For SrIn2P2 (P6_3/mmc), the volume per atom depends on the strain along [0001] under uniaxial stress. The search seeks a volume per atom of 25.55 Å³, within 0.04 Å³. The calculations use VASP 6.6.1 with PBEsol. Calculations are available only at -3, -1.5, 0, +1.5 and +3 %.

A first calculation at +1.5 % yields 25.96 Å³. The last result was too high. In general, stretching a crystal usually gives it more volume. This led to 0 % as the next setting, with a result of 25.74 Å³.

The last two runs define a straight line. It meets the target at about −1.3 %. The next run is at −1.5 %, the nearest setting. The result is 25.53 Å³. This is within the tolerance, and the search ended.